# Finding the strain along [010] under uniaxial stress that gives TiTa4NbC6 (Cm) its wanted volume per atom

The task: find the strain along [010] under uniaxial stress that gives TiTa4NbC6 (Cm) a volume per atom of 10.97 Å³, within 0.01 Å³. We use PBE in Quantum ESPRESSO. Only the settings -4.5, -3, -1.5 and 0 % are available for a run, and the search stays within them.

The search begins at 0 %, which gives 11.06 Å³. At this point the value is too high. The next run uses -1.5 %, because stretching a crystal usually gives it more volume, and it gives 10.97 Å³. The search ends here, since the result matches 10.97 Å³ within the tolerance.